# Target mean nearest-neighbour distance for CoAs2 (Pnnm), varying the strain along [100] under uniaxial stress

The question is at which strain along [100] under uniaxial stress the mean nearest-neighbour distance of CoAs2 (Pnnm) comes to 2.352 Å, within 0.001 Å. It is settled by PBE calculations run in GPAW. We can run at -1, 0, +1 and +2 %, nothing in between.

At 0 % the result is 2.355 Å. Current result too high, and stretching a crystal usually moves its atoms apart, so the search moves to −1 %. Result: 2.352 Å. Target reached within the tolerance after two runs, so no further runs are needed.